### Candidates from crystals that contain sulfur for a given effective electron mass

Target: an effective electron mass of 0.099 mₑ, within 0.010 mₑ, for one of 8 crystals that contain sulfur. Calculations are done one at a time with LDA (VWN) in FLEUR. Before these calculations, all structures had been relaxed using rVV10. Known minimum direct gap values for the candidates, from earlier calculations:

```
candidate    structure  minimum direct gap (eV)
Mo2SeS3           P3m1                     1.15
GeSnS2          Pmn2_1                     1.18
InGeSb3S7         P3m1                     0.48
GeBiSb3S7         P3m1                     0.36
Sc2Ge2S5         P-3m1                     0.95
Sc2Ge2Se2S3       P3m1                     0.87
WS2           P6_3/mmc                     1.66
PbAs2Te2S2        R-3m                     0.32
```

For crystals that contain sulfur, earlier results link a larger minimum direct gap with a larger effective electron mass in most cases. Candidates are picked with this in mind.

First candidate: Sc2Ge2Se2S3, with an effective electron mass of 0.283 mₑ. To bring the value down, GeBiSb3S7 is chosen (minimum direct gap 0.36 eV, smaller). Result: 0.200 mₑ. The result is above target. Next comes PbAs2Te2S2, whose minimum direct gap is smaller at 0.32 eV, and it gives 0.094 mₑ. This is the crystal that was looked for, so the search stops here.